### Finding the biaxial strain in the (10-10) plane that gives MoP (WC type) a target volume per atom

The question addressed here is what biaxial strain in the (10-10) plane gives MoP (WC type) a volume per atom of 14.40 Å³, to within 0.02 Å³. Each step is a calculation with SevenNet-l3i5, carried out in SevenNet. The available settings are limited to -2, -1, 0, +1 and +2 %.

Run 1 is at 0 % and gives 14.60 Å³.

It is known that stretching a crystal usually gives it more volume. As the value at this point was too high, -1 % was chosen next and returned 14.49 Å³.

The last two runs, joined by a straight line, point to about -1.8 %. Taking the nearest available setting, -2 %, gives 14.40 Å³.

As this is close enough to the target of 14.40 Å³, no further runs were needed.